Goal: find, among 12 crystals of four elements, a crystal whose effective electron mass is within 0.050 mₑ of 1.141 mₑ. The effective electron mass of each candidate is calculated separately with r2SCAN in the unnamed plane-wave code. For each candidate, the band gap is known from earlier calculations:

```
candidate,band gap (eV)
Ca2H3NO6 (P-62m),3.373
Zn4Te2SeS (P3m1),0.965
Zn3Hg3Se2S4 (P3m1),0.634
Na6AgAuO4 (Cmmm),2.113
Ga2In2SbP3 (Cmm2),0.378
ScInW2O8 (P-3m1),3.571
NaZr2BiO6 (R3),3.707
Mg4Zn2Te3S3 (Cm),1.707
LiSn2BiO6 (R3),2.592
Sc3Ga4InO12 (C2/m),3.272
HfSi4Ge3O16 (P1),5.229
Na2TaAsO6 (R-3),3.308
```

For crystals of four elements, earlier results indicate that the effective electron mass is mostly larger where the band gap is larger. The choice of candidates follows this trend.

Candidate 1, Ca2H3NO6, yields 1.974 mₑ. The result exceeds the target. Moving to a smaller band gap, we take Zn4Te2SeS (0.965 eV), which gives 0.153 mₑ. Joining the last two results by a straight line gives a band gap of roughly 2.271 eV. Among those left, Na6AgAuO4 is nearest at 2.113 eV. It yields 1.151 mₑ. This is the crystal the search was looking for.